**Search among crystals that contain selenium for a specified minimum optical phonon frequency**

The question addressed here is which of 10 crystals that contain selenium reaches a minimum optical phonon frequency of 64 cm⁻¹, with a tolerance of 2 cm⁻¹. It is answered by calculating the minimum optical phonon frequency with r2SCAN in the unnamed plane-wave code, candidate by candidate. Previous calculations give the following values of the mean nearest-neighbour distance for the candidates.

```
candidate,mean nearest-neighbour distance (Å)
Ga2Cu2Se3S (C2),2.34
Al3CuP2Se2 (P-4m2),2.38
CsSeN (Amm2),2.17
MgWSe4 (P2/c),2.46
CdCu2SnSe3S (Cm),2.40
MgCdSe2 (I-42d),2.59
Zn3BeSeS3 (R3m),2.23
Mg3ZnSe4 (P-43m),2.51
ZnHgTeSe (P3m1),2.61
MgZn5Se2S4 (P3m1),2.36
```

For crystals that contain selenium, previous results show a tendency for the minimum optical phonon frequency to be lower where the mean nearest-neighbour distance is larger. This is used to guide the search. The search begins with MgZn5Se2S4, for which the calculated minimum optical phonon frequency is 34 cm⁻¹. Too low. The search turns to CsSeN, whose mean nearest-neighbour distance of 2.17 Å is smaller, and finds 66 cm⁻¹. This crystal therefore meets the target of 64 cm⁻¹ within the tolerance and is the one sought.